At what biaxial strain in the (001) plane does the minimum direct gap of Si3Ge2 (C2/m) reach 0.678 eV, within 0.005 eV? Calculations with PBEsol in GPAW answer this. Calculations can be done for -2, -1, 0, +1 and +2 % and for no other setting.

A first calculation at +1 % gives 0.726 eV. The result lies above the target. Which way to move is not yet clear, so a second run follows at 0 %. It gives 0.752 eV. A straight line through the last two runs reaches the target near +2.8 %. The nearest available setting is +2 %, which gives 0.681 eV. That is within the tolerance, so no further run is needed. Total: three runs.